Which of 9 crystals of two elements had a formation energy of -0.50 eV/atom, within 0.04 eV/atom? The formation energy was calculated for one candidate at a time with PBE+D3(BJ) in the unnamed code.

Each candidate's mean atomic mass was already available and is listed below.

| candidate | structure | mean atomic mass (u) |
|---|---|---|
| CoGe | C2/m | 66 |
| PbSe | Cmcm | 143 |
| LiF | zinc blende | 13 |
| NiAl | CsCl type | 43 |
| IrAl | CsCl type | 110 |
| Sr2Sb | I4/mmm | 99 |
| SbO2 | C2/c | 51 |
| RhAl | CsCl type | 65 |
| MoPt2 | Immm | 162 |

For crystals of two elements, earlier results suggested that a higher mean atomic mass usually meant a higher formation energy, so the search followed that lead. The search began with SbO2, which gave -1.40 eV/atom. Too low, and the search moved to a higher mean atomic mass, choosing Sr2Sb (99 u), which gave -0.89 eV/atom. The last two points, on a straight line, placed the target at a mean atomic mass of about 136 u. Among those left, PbSe with 143 u came closest. Its result was -0.52 eV/atom. That was close enough to -0.50 eV/atom, so this crystal was the one the search had been looking for. It took three runs.